Nb2Ge2BiSb (P4mm): choosing the biaxial strain in the (100) plane to reach a given volume per atom

Calculations with VASP at the PBEsol level were used to find the biaxial strain in the (100) plane for which the volume per atom of Nb2Ge2BiSb (P4mm) lies within 0.040 Å³ of 19.066 Å³. Only a fixed set of settings could be run, namely -1.6, -0.8, 0, +0.8 and +1.6 %.

I began at +1.6 %, which gave 19.665 Å³.

The last result was too high, and because stretching a crystal usually gives it more volume, the following run used +0.8 %. It returned 19.473 Å³.

The last two runs, joined by a straight line, point to about -0.90 %. I therefore calculated at -0.8 % and obtained 19.087 Å³.

This is within the tolerance, so the search ended there after three runs.